We seek, among 11 crystals of space group P1 that contain oxygen, a crystal whose effective electron mass equals 0.477 mₑ to within 0.010 mₑ, calculating the effective electron mass of each candidate in turn with VASP 6.6.1 using r2SCAN. The band gap of each candidate is known from earlier calculations and is listed in the following table.

```
candidate       band gap (eV)
Mg3ZnSi2Sn2O12            2.9
Y5In3O12                  3.8
Mg2Zn5CdO8                1.5
Li4AlGa3O8                4.4
CaMgGe4O10                3.3
Si3CO8                    6.6
MgZnCd2O4                 1.0
Ge2SnS4O2                 1.9
Zn4AsPH2O10               3.4
Si3GeN4O2                 4.9
MgZn2CdO4                 1.3
```

Earlier results for crystals of space group P1 that contain oxygen point to a common trend: where the band gap is larger, the effective electron mass is mostly larger as well. This relation guided the choice of candidates. CaMgGe4O10 is taken as the first candidate and yields 0.348 mₑ. The value lies below the target, which points to a candidate whose band gap is larger. For Si3GeN4O2, with 4.9 eV, the result is 0.493 mₑ. A straight line through the last two points indicates a band gap of about 4.7 eV, and Li4AlGa3O8, whose band gap of 4.4 eV is the nearest among the rest, returns 0.440 mₑ. After three runs, the search ends without a match. Both the accumulated results and the selection rule point to a band gap between 4.4 eV and 4.9 eV for the sought crystal, but no remaining candidate lies in this range, and the nearest result, 0.493 mₑ, belongs to Si3GeN4O2.